# Locating the wanted substitution energy among arsenic-doped crystals

The search covers 8 arsenic-doped crystals and looks for a substitution energy of 2.25 eV within 0.05 eV. Each candidate is calculated in turn with r2SCAN+D3(BJ) in the unnamed code. The following changes in volume per atom come from earlier calculations on the candidates.

```
candidate	crystal structure	defect	change in volume (%)
InSe	P6_3/mmc	As-doped, cell of 32 atoms	-0.35
In2SeS	R3m	As-doped, cell of 32 atoms	0.22
In2Si2O7	Fd-3m	As-doped, cell of 44 atoms	5.03
Sb2Te2Se	R-3m	As-doped, cell of 65 atoms	-0.72
Hf3Te4S2	P3m1	As-doped, cell of 36 atoms	-0.84
Sb2S3	C2/m	As-doped, cell of 30 atoms	-2.61
ZrHfTe2Se2	P3m1	As-doped, cell of 24 atoms	-1.10
ZnAg2SiS4	Pc	As-doped, cell of 32 atoms	0.77
```

Earlier results for arsenic-doped crystals indicate that those with a larger change in volume per atom mostly have a higher substitution energy, and the search uses this.

Run 1: As-doped Hf3Te4S2, giving 0.76 eV. This is too low, so the next candidate has a larger change in volume per atom: As-doped In2SeS, with 0.22 %. It gives 1.95 eV. A straight line through the last two results puts the target at a change in volume per atom of about 0.49 %. Of the remaining candidates, As-doped ZnAg2SiS4 comes nearest (0.77 %) and gives 2.15 eV. Next, with a larger change in volume per atom: As-doped In2Si2O7 (5.03 %), giving 9.68 eV. After four runs, the search stops with no crystal found. The results and the guiding rule place the required change in volume per atom between 0.77 % and 5.03 %. None of the remaining candidates lies there, and the nearest value obtained is 2.15 eV, for As-doped ZnAg2SiS4.